For K2SeBr6 (I4/mmm), I searched for the share of K replaced by Rb that gives a lattice parameter c of 10.6777 Å, within 0.0080 Å. The runs used PBE in VASP. I can only run it at 0, 25, 50, 75 and 100 %.

The first run, at 100 %, gives 10.8424 Å. Since the first run already used a setting at the end of the range, there was nowhere to go but back. Its value had been too high. I moved to 75 %. That run gives 10.7993 Å. The linear estimate from the last two runs is about 4 %. I used 0 %, the closest setting, and got 10.6759 Å. This one is within the tolerance. The search is finished.